Which of 10 crystals that contain tin has a minimum direct gap of 2.460 eV, within 0.070 eV? The minimum direct gap is calculated for one candidate at a time, with r2SCAN+rVV10 in VASP. The geometries entering these calculations come from an earlier relaxation with rVV10.

The table below lists the candidates together with their mean atomic mass, which is already known.

| candidate | mean atomic mass (u) |
|---|---|
| GeSnO2 (Cmc2_1) | 56 |
| GeSnS2 (Pmn2_1) | 64 |
| ZnSnO2 (P4mm) | 54 |
| ZrSnSeS3 (P3m1) | 64 |
| GeSnO2 (Pmn2_1) | 56 |
| NbSn2BiO6 (Pmm2) | 64 |
| GeSnTe2 (Pmn2_1) | 112 |
| SnBiSbTe4 (R3m) | 137 |
| SnPbO2 (Cmc2_1) | 89 |
| SnS (Pnma) | 75 |

Among crystals that contain tin, a higher mean atomic mass has mostly been found together with a smaller minimum direct gap in earlier results. The search makes use of this.

The calculation for SnBiSbTe4, the first candidate, yields 0.423 eV. The result falls short of the target. The next candidate therefore has a lower mean atomic mass: GeSnO2 (Cmc2_1) (56 u), which gives 2.421 eV. This crystal is therefore the one that was sought, and the search ends here.